There are 9 crystals of space group Fm-3m that contain rubidium to choose from, and the one wanted has a Debye temperature of 42.24 K, to within 6.00 K. Its Debye temperature is found by calculations with PBEsol in GPAW 26.7.0, done for one candidate after another.

The table below lists the mean nearest-neighbour distance of each candidate, taken from earlier calculations.

```
candidate   mean nearest-neighbour distance (Å)
Rb2MnF6                                   2.085
Cs3Rb                                     5.087
CsRbCd2Br6                                2.958
Rb2BiAsO6                                 2.114
Rb2WCl6                                   2.607
Rb2NaInF6                                 2.295
Rb2NaYCl6                                 2.828
Rb2SnCl6                                  2.691
Rb2KAlF6                                  2.148
```

Among crystals of space group Fm-3m that contain rubidium, the Debye temperature has mostly been found to decrease as the mean nearest-neighbour distance becomes larger in earlier results, so this helped decide which candidate to try next.

The search starts with Rb2MnF6, which gives 208.15 K. The result lies above the target, so CsRbCd2Br6 is tried next, as its mean nearest-neighbour distance is larger (2.958 Å). It gives 174.52 K. The value is too high. The next choice is therefore Cs3Rb, which has a larger mean nearest-neighbour distance of 5.087 Å, and its result is 45.40 K. This is within the tolerance of the target, so this crystal is the one that was looked for.